Setting the biaxial strain in the (001) plane to match a wanted volume per atom for VWC2 (Pmm2)

This search looks for the biaxial strain in the (001) plane that brings the volume per atom of VWC2 (Pmm2) to 9.645 Å³ within 0.030 Å³, using MACE with MACE-MPA-0. You can choose from -4.5, -3, -1.5 and 0 %. Other settings cannot be run.

Our first setting is 0 %, which gives 9.836 Å³. So far the value is too high, and stretching a crystal usually gives it more volume. That points to −3 % as the next setting, and it gives 9.477 Å³.

Drawing a straight line through the last two points puts the target near −1.6 %. We run at −1.5 %, the closest setting we can use, and get 9.655 Å³. Since the value is within the tolerance, the workflow stops at this point.